Which of 10 crystals of space group P-3m1 has a formation energy of -2.026 eV/atom, within 0.100 eV/atom? The formation energy is calculated for one candidate at a time, with LDA in CP2K 2026.2.

For all candidates, the mean atomic mass is known in advance. The values are as follows.

\begin{tabular}{lr}
\hline
candidate & mean atomic mass (u) \\
\hline
Sc5InN6 & 35.3 \\
MnZnTe2 & 93.9 \\
Ge2Sb2O5 & 52.1 \\
SnPb2Te2S & 136.7 \\
Al2SnPbO6 & 47.6 \\
V2Ge2Te5 & 98.3 \\
Al2Ni & 37.6 \\
TiAl2PbO6 & 40.5 \\
ScGa2InO6 & 39.5 \\
NiCuSb2 & 91.4 \\
\hline
\end{tabular}

Among crystals of space group P-3m1, a higher mean atomic mass mostly goes with a higher formation energy, according to earlier results. The search made use of this. The search begins with Ge2Sb2O5, which gives -0.856 eV/atom. This is too high. A crystal with a lower mean atomic mass is next. This is Al2Ni, with a mean atomic mass of 37.6 u. It gives -0.330 eV/atom. The value for Al2Ni moved away from the target, against expectation. The mean atomic mass is therefore not the whole story. The search goes on. Since the value exceeds the target, the next candidate should have a lower mean atomic mass. I chose Sc5InN6 (35.3 u) and obtained -1.993 eV/atom. The crystal meets the condition. The search took three runs.